**Screening crystals that contain copper for a specified maximum zone-centre phonon frequency without LO shift**

Out of 13 crystals that contain copper, the search looks for one with a maximum zone-centre phonon frequency without LO shift of 377.01 cm⁻¹ ± 8.00 cm⁻¹. Each candidate is calculated in turn with PET-OMat-S in UPET. The mean atomic mass of each candidate is already known and is listed below.

```
candidate            mean atomic mass (u)
NbCu (CsCl type)                    78.23
CuAuAs (P4/nmm)                    111.81
Co5CuSn2 (Pmm2)                     74.45
NiCu2Ag (I4/mmm)                    73.41
Ca2CuI2Cl4 (I4/mmm)                 59.92
Ti3Cu5Mo2 (P3m1)                    65.32
Ni2Cu3AgSn2 (Pmm2)                  81.66
CoCu4AgSn2 (R3m)                    82.30
Al3CoCuRu (Amm2)                    50.75
CuPd3 (Cmmm)                        95.70
Cu12Sn3Sb (Pmm2)                    77.53
Li2InCu (Heusler)                   48.06
Cu3Bi (Fm-3m)                       99.90
```

The search draws on a tendency seen in earlier results for crystals that contain copper, where those with a higher mean atomic mass mostly have a lower maximum zone-centre phonon frequency without LO shift. For Cu12Sn3Sb, the first crystal calculated, the maximum zone-centre phonon frequency without LO shift is 211.16 cm⁻¹. Since the result is below target, Li2InCu is chosen for its lower mean atomic mass of 48.06 u. It gives 375.47 cm⁻¹. With this result the target of 377.01 cm⁻¹ is met within the tolerance, and this crystal is therefore the answer.